Aim: find the biaxial strain in the (001) plane at which NbVO5 (Cm) has a band gap of 1.655 eV, within 0.008 eV, using PBEsol in VASP. We can run at -1.6, -0.8, 0, +0.8 and +1.6 % only.

The first run, at 0 %, gives 1.603 eV. This is below the target. With a single run the direction is unclear, so -0.8 % is tried next: 1.650 eV. The result is within tolerance, which ends the search after two runs.